The aim is to find, among 11 films that contain arsenic, a crystal whose ionisation energy is within 0.02 eV of 5.43 eV. Each candidate is calculated in turn with LDA in CP2K. The calculations use structures previously relaxed with r2SCAN.

Values of band gap for all candidates, taken from earlier calculations, are as follows.

| candidate | crystal structure | film | band gap (eV) |
|---|---|---|---|
| In5Sb2As3(100) | I-4m2 | 6.7 Å | 0.16 |
| Ga3In2SbAs4(11-20) | R3m | 4.2 Å | 1.39 |
| In5AsP3N(010) | Imm2 | 8.2 Å | 0.26 |
| AlInAs2(100) | Pmn2_1 | 8.3 Å | 1.25 |
| In3SbAs2(100) | I-4m2 | 6.6 Å | 0.24 |
| Ga5As2P3(100) | C2 | 17.5 Å | 1.00 |
| ZnAsS(010) | Pnma | 7.4 Å | 0.33 |
| In3As2P(100) | Imm2 | 8.5 Å | 0.90 |
| GaInAsN(11-20) | R3m | 5.4 Å | 0.18 |
| AlGa2As3(11-20) | P3m1 | 4.0 Å | 1.70 |
| Ga4CdAs4S(11-20) | R3m | 8.0 Å | 1.26 |

Since earlier results for films that contain arsenic show that a larger band gap mostly goes with a higher ionisation energy, the choice follows this trend.

1. The search begins with Ga3In2SbAs4(11-20), with an ionisation energy of 5.22 eV.
2. Since the result is too low, we turn to a larger band gap and take AlGa2As3(11-20) (1.70 eV). It gives 5.44 eV.

This is the crystal sought, and the search ends.